Using optB88-vdW in SIESTA, we look for the strain along [111] under uniaxial stress at which YPtBi (half-Heusler) reaches a maximum zone-centre phonon frequency without LO shift of 157.0 cm⁻¹, allowing a deviation of 0.5 cm⁻¹. Runs exist for -2, -1, 0, +1 and +2 % and for no other settings, so the question has to be answered on this grid.

The search begins at 0 %, where the value is 155.6 cm⁻¹. This value lies below the target. One run alone does not tell us in which direction to go, so we try -1 % next and obtain 157.3 cm⁻¹. Since this lies within the tolerance, no further runs are needed. In total the search took two runs. Interpolating between the calculated points gives about -0.82 % as the setting for exactly 157.0 cm⁻¹.